Searching crystals with the antifluorite structure for a chosen minimum optical phonon frequency

We search among 11 crystals with the antifluorite structure for one with a minimum optical phonon frequency of 235.70 cm⁻¹. A difference of 3.00 cm⁻¹ is allowed. Each candidate is calculated in turn with PET-OMat-S in UPET. The mean nearest-neighbour distance of every candidate is known from earlier calculations. Here they are.

| candidate | mean nearest-neighbour distance (Å) |
|---|---|
| In2Ge | 2.978 |
| Mg2Pt | 2.721 |
| Mg2Pb | 2.993 |
| Fe2Ni | 2.361 |
| Ir2P | 2.421 |
| Al2Ir | 2.553 |
| Pt2Si | 2.482 |
| Mg2Sn | 2.947 |
| Ni2Si | 2.298 |
| Co2Si | 2.285 |
| Pd2Si | 2.480 |

The mean nearest-neighbour distance helps us here. In earlier results for crystals with the antifluorite structure, crystals with a larger mean nearest-neighbour distance mostly had a lower minimum optical phonon frequency.

The search begins with Mg2Sn, which gives 174.46 cm⁻¹. Too low. We need a smaller mean nearest-neighbour distance, so we take Al2Ir (2.553 Å). It gives 231.08 cm⁻¹. The straight line through the last two results reaches the target at a mean nearest-neighbour distance of about 2.521 Å, and Pt2Si (2.482 Å) is closest among those left. It gives 155.65 cm⁻¹. The rule of thumb did not work for Pt2Si. Its result lies further from the target. The mean nearest-neighbour distance is only part of the story. We go on. Being too low, the value called for a crystal with a smaller mean nearest-neighbour distance. Co2Si, at 2.285 Å, was chosen and gave 236.63 cm⁻¹. The result is close enough to 235.70 cm⁻¹, and the search stops here.